We set out to find which of 12 crystals of space group P4/mmm that contain nickel has a maximum zone-centre phonon frequency without LO shift of 323.6 cm⁻¹, within 9.0 cm⁻¹, calculating the maximum zone-centre phonon frequency without LO shift with PBE in VASP for one candidate at a time. Earlier calculations have already given the mean nearest-neighbour distance for every candidate, and these values are collected in the following table.

```
candidate  mean nearest-neighbour distance (Å)
Al5Ni2Cu3                                 2.54
CoNiSi4                                   2.32
MgZn2Ni                                   2.61
NiRuSi4                                   2.37
CoNiRu2                                   2.53
Fe2NiRu                                   2.51
CoNiB2                                    2.15
Hf2NiRu                                   2.77
NiCu2Ru                                   2.54
NiRuGe2                                   2.59
GaCd2Ni3                                  2.60
CoNiSn2                                   2.75
```

The selection was guided by the trend seen earlier for crystals of space group P4/mmm that contain nickel, in which a larger mean nearest-neighbour distance mostly comes with a lower maximum zone-centre phonon frequency without LO shift. For CoNiSn2, the first candidate, the maximum zone-centre phonon frequency without LO shift turned out to be 166.3 cm⁻¹. The result was too low. We therefore chose a candidate with a smaller mean nearest-neighbour distance, Fe2NiRu with 2.51 Å, and obtained 236.4 cm⁻¹. Following a straight line through the previous two results, we looked for a mean nearest-neighbour distance near 2.21 Å. The best match left was CoNiB2, with 2.15 Å, and it gave 439.9 cm⁻¹. Drawing a straight line through the two most recent results points to a mean nearest-neighbour distance of roughly 2.36 Å. Among the candidates left, NiRuSi4 lies closest, at 2.37 Å, and its calculation returned 382.3 cm⁻¹. Taken together, the results so far and the rule that guided the search place the wanted crystal at a mean nearest-neighbour distance between 2.37 Å and 2.51 Å, yet none of the untried candidates falls in that range, so the search ends here without a match. The closest result was that of NiRuSi4, at 382.3 cm⁻¹.